Finding a crystal with a given density among crystals that contain iron

The aim is to find which of 12 crystals that contain iron has a density of 6.59 g/cm³, within 0.30 g/cm³. The density is calculated with PET-OMat-S in UPET, one candidate at a time. The mean atomic mass of each candidate is known beforehand and appears in the table below.

\begin{tabular}{lrr}
\hline
candidate & structure & mean atomic mass (u) \\
\hline
FePtSi2 & P2\_1 & 76.8 \\
FeCoNiPd & R3m & 70.0 \\
SrCaTiFeO6 & F-43m & 32.7 \\
FeW3 & R-3m & 151.8 \\
FeNi2Ir & P-3m1 & 91.4 \\
AlFe3H & Pm-3m & 39.1 \\
InFe2Pb & Imm2 & 108.4 \\
LaLuFe4 & F-43m & 89.5 \\
FeNi6Sb & P4/mmm & 66.2 \\
FeCoNiPt & Cm & 92.1 \\
ZrFeF6 & Fm-3m & 32.6 \\
TaFePb2O6 & P4/mmm & 74.7 \\
\hline
\end{tabular}

In earlier results for crystals that contain iron, candidates with a higher mean atomic mass have mostly had a higher density. This is used here to narrow the choice.

The first candidate is LaLuFe4, and its density comes out as 9.05 g/cm³. As the result exceeds the target, we turn to a crystal with a lower mean atomic mass, namely FeNi6Sb (66.2 u), which yields 9.18 g/cm³. Against the rule of thumb, FeNi6Sb gave a value further from the target. The mean atomic mass alone does not decide the outcome, and the search goes on. Since the last result is too high, AlFe3H is chosen next for its lower mean atomic mass of 39.1 u. The calculation gives 6.52 g/cm³. This is the crystal the search was looking for, so no further candidates need to be checked.